# Finding a target electron affinity among films that contain oxygen

Which of 11 films that contain oxygen has an electron affinity of 4.59 eV, within 0.09 eV? We calculate the electron affinity with r2SCAN in the unnamed code, one candidate at a time. For each candidate, the band gap is already known from earlier calculations:

```
candidate         crystal structure                     film  band gap (eV)
GaHO2(010)                     Pnma                    5.9 Å          3.605
Si6SeO11(10-11)                   –  14 Å, Se at the surface          1.713
SrSnO3(001)                    Pnma                    5.7 Å          2.545
RbReO4(001)                  I4_1/a                    6.5 Å          4.795
AmRbO2F2(11-20)                R-3m                    8.5 Å          0.673
SnO2(101)                    rutile                    8.0 Å          1.275
SiO2(10-11)                       –   14 Å, O at the surface          2.828
ThZrTiO6(010)                    Cm                    3.9 Å          4.201
Si6SO11(10-11)                    –   14 Å, S at the surface          1.619
Mg2ZnCdO4(11-20)               P3m1                    6.7 Å          2.037
Li3AlGa2O6(010)                  Cm                    4.6 Å          2.885
```

Among films that contain oxygen, a larger band gap mostly goes with a smaller electron affinity, as earlier results show. The search uses this to choose its candidates.

1. Starting with Li3AlGa2O6(010), we find an electron affinity of 3.56 eV.
2. Too low, so we pick a crystal with a smaller band gap, namely Si6SeO11(10-11) at 1.713 eV. It yields 4.61 eV.

The crystal thus fulfils the condition, and the search ends after two runs.